Picking out one of the crystals of space group Pmm2 that contain nitrogen by its band gap

The aim is to find, among 9 crystals of space group Pmm2 that contain nitrogen, a crystal whose band gap is 1.09 eV to within 0.04 eV. Each candidate is calculated in turn with rVV10 using the unnamed plane-wave code.

The candidates and their mean nearest-neighbour distances, as obtained in earlier calculations, are as follows:

\begin{tabular}{lr}
\hline
candidate & mean nearest-neighbour distance (Å) \\
\hline
AlBN2 & 1.542 \\
GaB3P2N2 & 1.621 \\
AlB3P2N2 & 1.633 \\
Ga2B2AsN3 & 1.728 \\
HfTaCN & 2.284 \\
GaB3As2N2 & 1.644 \\
TaWCN & 2.224 \\
GaB3Sb2N2 & 1.709 \\
Al2B2AsN3 & 1.698 \\
\hline
\end{tabular}

Among crystals of space group Pmm2 that contain nitrogen, earlier results indicate that a larger mean nearest-neighbour distance usually goes with a smaller band gap. That trend is used to guide the search.

1. First up is HfTaCN, with a result of 0.00 eV.
2. That is too low, so the next candidate should have a mean nearest-neighbour distance that is smaller: Ga2B2AsN3, with 1.728 Å. It gives 1.00 eV.
3. A straight line through the last two results puts the target at a mean nearest-neighbour distance of about 1.678 Å. Of the remaining candidates, Al2B2AsN3 comes closest at 1.698 Å, and it gives 1.10 eV.

That matches the target of 1.09 eV, and the search ends after three runs.